This entry records a search among 11 crystals that contain nickel for one with a volume per atom of 15.2 Å³, to within 0.2 Å³. Candidates are calculated one after another using PBE+U in VASP 6.6.1.

The following table gives the known mean atomic mass of each candidate.

```
candidate,structure,mean atomic mass (u)
NiI3O9,P3,45
KLaNiO3,C2/m,47
Rb2Na4Ni2O5,P4_2/mnm,35
Cr4CdNiO8,Imm2,36
Na2Ni2Si2O7,Ama2,26
Na3LiNiO3,Cc,23
Eu3Al4Ni4,I-43m,73
RbNiPbF7,Cmcm,48
Na3Ni2SbO6,C2/m,34
Mn9Ni3O16,C2,33
Cs3ZnNi2F9,P6_3/mmc,50
```

In earlier work on crystals that contain nickel, crystals with a higher mean atomic mass have mostly shown a larger volume per atom. The next candidate is chosen with this in mind. The search began with Na3Ni2SbO6. Its volume per atom came out as 11.2 Å³. Too low. Following the rule of thumb, Cs3ZnNi2F9 was chosen next for its higher mean atomic mass of 50 u, and it gave 16.1 Å³. The straight line through the two latest results met the target at a mean atomic mass of about 47 u, and KLaNiO3, at 47 u, was the nearest candidate left. It gave 15.9 Å³. The result exceeds the target. The next candidate is therefore NiI3O9, whose mean atomic mass is lower at 45 u. Its result was 15.1 Å³. The result matches the target of 15.2 Å³, so this is the crystal that was looked for. The search took four runs.